Using PBEsol in Quantum ESPRESSO 7.5, we look for the biaxial strain in the (001) plane at which In8AsP7 (Fmm2) reaches a volume per atom of 25.633 Å³, allowing 0.050 Å³ either way. Runs can only be done at the following settings: -1, 0, +1 and +2 %.

The first run, at +2 %, gives 26.186 Å³. We know that stretching a crystal usually gives it more volume. With the current value too high, that points toward +1 %, which comes out at 25.976 Å³. A linear estimate based on the last two runs lands at about −0.6 %. The run at the nearest setting, −1 %, gives 25.520 Å³. With −1 % and +1 % on either side of the target, 0 % is the natural next step. It gives 25.753 Å³. Neither −1 % nor 0 % gets within the tolerance, even though the target of 25.633 Å³ lies between their results and no other setting sits between them. −1 % comes closest with 25.520 Å³. Drawing a straight line between the two results gives about −0.5 % for the target.